Setting the maximum atomic spin moment of MnCoB2 (Pmn2_1) through the choice of strain along [001] under uniaxial stress

Find the strain along [001] under uniaxial stress for which the maximum atomic spin moment of MnCoB2 (Pmn2_1) is 1.83 μB, to within 0.01 μB. The maximum atomic spin moment comes from PBE calculations in VASP 6.6.1. The available settings are -2.4, -1.2, 0, +1.2 and +2.4 %. There are no runs at any other setting.

We start at 0 %. That gives 1.78 μB. Too low, and one run alone gives no direction. At −2.4 % the result is 1.74 μB. On a straight line through the last two results, the target sits at about +3.0 %. At +2.4 %, the nearest setting, we get 1.83 μB. This lies within the tolerance of the target, and the search is done.